Using the unnamed code and PBE, the change in volume per atom of 8 gold-doped crystals that contain palladium is calculated candidate by candidate until one reaches 0.801 % within 0.010 %. Earlier calculations give the following values of distance to the site's neighbours for the candidates.

| candidate | crystal structure | defect | mean distance to neighbours (Å) |
|---|---|---|---|
| Mg2AgPd | Cmmm | Au-doped, +1.2% biaxial strain in the (110) plane, cell of 32 atoms | 3.07 |
| Zn2NiPd | Pmmm | Au-doped, cell of 32 atoms | 2.74 |
| NiPdSi2 | P2_1/m | Au-doped, cell of 32 atoms | 2.69 |
| Ni2PdPtSi4 | Pm | Au-doped, cell of 32 atoms | 2.65 |
| NiPd5 | P-3m1 | Au-doped, cell of 24 atoms | 2.80 |
| Pd3Ru3Re2 | C2/m | Au-doped, cell of 32 atoms | 2.80 |
| PdPt5Si3 | C2 | Au-doped, cell of 36 atoms | 2.76 |
| Ti3Pd5 | P4/mmm | Au-doped, cell of 32 atoms | 2.80 |

Here we rely on earlier results for gold-doped crystals that contain palladium, in which a larger distance to the site's neighbours mostly goes together with a smaller change in volume per atom. We begin with Au-doped Mg2AgPd and obtain −0.152 %. As the value falls short of the target, the next candidate should have a smaller distance to the site's neighbours. This is Au-doped Zn2NiPd, at 2.74 Å, which gives 0.808 %. With this crystal the search ends after two runs.